We want the band gap of Sr2HfTiO6 (P4/mmm) at 2.603 eV, within 0.007 eV, and need the pressure that gets us there. Method: RPBE, program: GPAW 26.7.0. Before these calculations, all structures had been relaxed with PBEsol. The available settings are limited to 0, 3, 6, 9 and 12 GPa, and the answer must be sought among these.

The first run, at 0 GPa, gives 2.563 eV.

Since the first run already used an extreme setting and its value was too low, the search can only move one way. 3 GPa is next and gives 2.605 eV. That matches 2.603 eV within the tolerance. Search finished.